# Screening crystals that contain tungsten by minimum direct gap

Task: which of 10 crystals that contain tungsten has a minimum direct gap of 1.9 eV, within 0.1 eV? We calculate the minimum direct gap with PBE0@PBE in GPAW, one candidate at a time. We did not relax the structures with the same method. The relaxation was done before, with rev-vdW-DF2.

The mean atomic mass of each candidate is already known. It is listed below.

| candidate | structure | mean atomic mass (u) |
|---|---|---|
| W3MoSe8 | Pmm2 | 107 |
| WMoTe4 | Pmma | 132 |
| WMo3Te5S3 | Pm | 100 |
| WTeS | Pm | 114 |
| W2TeS3 | P3m1 | 99 |
| W2TeSe3 | P3m1 | 122 |
| WMoO6 | P2_1/m | 47 |
| WMoSeS3 | Pm | 76 |
| WMoSe4 | Cc | 99 |
| HgWSeO6 | P-42_1m | 62 |

Earlier results for crystals that contain tungsten show a pattern. Those with a higher mean atomic mass mostly have a smaller minimum direct gap. This guides our choice.

For WMoSe4, the first candidate, the minimum direct gap is 2.2 eV.

The result is too high. Next comes a crystal with a higher mean atomic mass. We take W3MoSe8 (107 u) and get 2.2 eV.

This is too high. So we pick a crystal with a higher mean atomic mass: WTeS, with 114 u. It gives 1.8 eV.

This is the crystal we were looking for.